**Al2PN (R3m): adjusting biaxial strain in the (0001) plane to reach a prescribed density**

At what biaxial strain in the (0001) plane does Al2PN (R3m) attain a density of 2.808 g/cm³, to within 0.010 g/cm³? Calculations with PBEsol in VASP are used to answer this. Within this study, a crystal can be evaluated at -3, -1.5, 0, +1.5 and +3 % only.

The first run, at -3 %, gives 2.867 g/cm³. So far the value is too high. It is known that stretching a crystal usually lowers its density. The search therefore moves to 0 %, and the result is 2.749 g/cm³. A straight line through the last two results reaches the target at about -1.5 %. The nearest available setting, -1.5 %, gives 2.812 g/cm³. The target of 2.808 g/cm³ is thereby met within the tolerance, and the search stops here.